## Controlling the volume per atom of ScIn3B3 (R3m) with the biaxial strain in the (0001) plane: a worked exercise

The volume per atom of ScIn3B3 (R3m) depends on the biaxial strain in the (0001) plane. We look for the biaxial strain in the (0001) plane at which it equals 21.3 Å³, within 0.1 Å³. All runs use PBEsol in Quantum ESPRESSO. Only the settings 0, +1.5, +3 and +4.5 % are available for the calculations.

At 0 %, the calculation gives 20.3 Å³. The value so far is too low. We know that stretching a crystal usually gives it more volume. This tells us which side to search. The next setting is +3 %, and it gives 21.0 Å³. The linear estimate is +4.3 %. Of the available settings, +4.5 % is nearest. It yields 21.3 Å³. This lies within the tolerance, so we are done.